Among 13 point defects in crystals that contain indium, one with a maximum gap near the Fermi level of 0.740 eV, within 0.080 eV, is sought. Calculations use LDA in Quantum ESPRESSO 7.5, for one candidate at a time. For each candidate, the distance to the site's neighbours is known from earlier work. The table collects these results.

| candidate | crystal structure | defect | mean distance to neighbours (Å) |
|---|---|---|---|
| In2Ge2O7 | C2/m | 25% Si | 1.6301 |
| GaIn2AsP2 | P3m1 | Zn-doped, cell of 24 atoms | 2.4070 |
| GaIn5P6 | Pm | Zn-doped, cell of 24 atoms | 2.3421 |
| Al2In2As3P | Pm | 12.5% Pb | 2.7254 |
| In2Si2O7 | C2/m | 7.14% N | 1.6617 |
| InCuO2 | P6_3/mmc | 6.25% N | 1.7618 |
| AlGaIn2O6 | P-6m2 | Cl-doped, cell of 40 atoms | 2.2053 |
| Sc2AlInN4 | P2/m | Ti-doped, −0.5% biaxial strain in the (001) plane, cell of 32 atoms | 2.0913 |
| Sc2AlInO6 | R3 | Ti-doped, cell of 40 atoms | 1.9962 |
| GaInN2 | P3m1 | Zn-doped, cell of 36 atoms | 1.9877 |
| GaInO3 | P6_3/mmc | Sn-doped, cell of 30 atoms | 2.1027 |
| Sc2InN3 | P-3m1 | 16.7% O | 2.3545 |
| ScAlInN3 | P3m1 | S-doped, cell of 24 atoms | 2.3429 |

In earlier results for point defects in crystals that contain indium, the distance to the site's neighbours and the maximum gap near the Fermi level mostly move in opposite directions. A larger distance to the site's neighbours thus points to a smaller maximum gap near the Fermi level. This guides the choice.

For Sc2InN3 with 16.7% O, the first candidate, the maximum gap near the Fermi level is 0.582 eV.

The result is too low. We turn to a smaller distance to the site's neighbours and choose Zn-doped GaIn5P6 (2.3421 Å). It yields 0.704 eV.

The crystal matches the target within the tolerance. The search ends.